We search 14 crystals of space group I422 for a density of 4.50 g/cm³, allowing 0.20 g/cm³. The density of each candidate is computed separately with PBEsol in GPAW 26.7.0. We start from the mean atomic mass of each candidate, already available and shown below.

```
candidate   mean atomic mass (u)
In4CuAg                      105
GaIn3S4                       68
In4CuPd                      105
Al4CoCu                       38
Na4MgCd                       38
AuRhBi4                      189
ZnAl4Ni                       39
Al4CuAu                       61
CsKH2F4                       31
Na4MgAu                       52
NaLiIn2Te4                    96
KNaGa2Te4                     89
Al4CuRu                       45
Al3GaTe4                      83
```

In earlier results for crystals of space group I422, the mean atomic mass and the density mostly rose together, with a higher mean atomic mass matching a higher density. This informs which candidate comes next. We begin with KNaGa2Te4, which gives 5.06 g/cm³. The result exceeds the target. We move to a lower mean atomic mass and take Al3GaTe4 (83 u), which yields 5.23 g/cm³. Al3GaTe4 did not follow the expected trend: its result lies further from the target. Other factors besides the mean atomic mass matter, and the search continues. To bring the value down, the next candidate has a lower mean atomic mass. This is GaIn3S4 at 68 u, giving 4.92 g/cm³. Linear estimate from the last two results: a mean atomic mass of about 48 u. The nearest remaining candidate, Al4CuRu at 45 u, gives 4.99 g/cm³. The result for Al4CuRu moved away from the target, against the rule of thumb, so the mean atomic mass is not all that counts. The search continues. Since the value is above the target, we turn to Al4CoCu, with a lower mean atomic mass of 38 u. It returns 4.58 g/cm³. This is within the tolerance, so this crystal is the one sought.